# Controlling the volume per atom of LiAg3S2 (Ibam) with the strain along [100] under uniaxial stress

Runs with PBEsol in VASP were used to locate the strain along [100] under uniaxial stress at which the volume per atom of LiAg3S2 (Ibam) equals 20.61 Å³ to within 0.01 Å³. Only -1.5, -0.75, 0, +0.75 and +1.5 % are available as settings for the runs.

The first run is at 0 % and gives 20.68 Å³. So far the value is too high. The next setting follows from the fact that stretching a crystal usually gives it more volume, which points to -0.75 %. Its result is 20.64 Å³. The straight line through the two most recent points crosses the target at about -1.31 %. Running at -1.5 %, the nearest option, gives 20.60 Å³. That meets the target within the tolerance, and the search ends there.